Screening crystals of four elements for a target effective electron mass

This search covers 9 crystals of four elements. The target effective electron mass is 0.411 mₑ, within 0.020 mₑ. Candidates are calculated one after the other with r2SCAN in VASP 6.6.1.

Table: band gap for each candidate, from earlier calculations.

```
candidate	structure	band gap (eV)
ZnSiAsP	P-4	1.479
KLaZr2O6	Pmm2	3.752
SrTiAl2O6	P4/mmm	0.551
ZrSiN2O	Cc	3.811
NaLiY2Se4	Cm	1.795
ScAl2B5P8	Cm	0.617
LaCuTeO	P4/nmm	1.512
KHf2InO6	P4/mmm	0.484
BaSc2HfO6	P4/mmm	1.893
```

Earlier results for crystals of four elements show a trend. Those with a larger band gap mostly have a larger effective electron mass. This guides the choice of candidates. The search starts with BaSc2HfO6. Result: 0.654 mₑ. Above the target. Next candidate: ZnSiAsP, with a smaller band gap of 1.479 eV. Result: 0.408 mₑ. The result is within the tolerance. This crystal is the answer. The search took two runs.